# Screening crystals that contain indium for a target effective electron mass

Among 9 crystals that contain indium, a crystal with an effective electron mass of 0.266 mₑ, within 0.008 mₑ, was sought. Candidates were calculated one after another using LDA in SIESTA. Structural relaxation had been done earlier with r2SCAN, and those structures were used as input.

The following values of band gap, one per candidate, came from earlier calculations.

\begin{tabular}{lrr}
\hline
candidate & structure & band gap (eV) \\
\hline
Al2In6AsP7 & P3m1 & 0.90 \\
YSc3In4N8 & P3m1 & 1.11 \\
Y2Sc2AlInN6 & P2/m & 0.67 \\
NaIn2AgSe4 & I-4 & 0.57 \\
AlIn2BN4 & Pm & 1.10 \\
ScAlInN3 & P3m1 & 1.13 \\
GaInTeS2 & Imm2 & 1.69 \\
Al5Ga3In4As6P6 & P1 & 0.64 \\
GaIn4P5 & Imm2 & 0.63 \\
\hline
\end{tabular}

Candidates were picked using a trend seen in earlier results for crystals that contain indium, where those with a larger band gap mostly showed a larger effective electron mass. The first calculation, for Al5Ga3In4As6P6, gave 0.120 mₑ. The value was too low. The search moved to a larger band gap with YSc3In4N8 (1.11 eV), which gave 0.196 mₑ. Since the last result fell short of the target, ScAlInN3 was tried next, as its band gap of 1.13 eV was larger. It gave 0.265 mₑ. This crystal was within the tolerance of the target, and the search ended after three runs.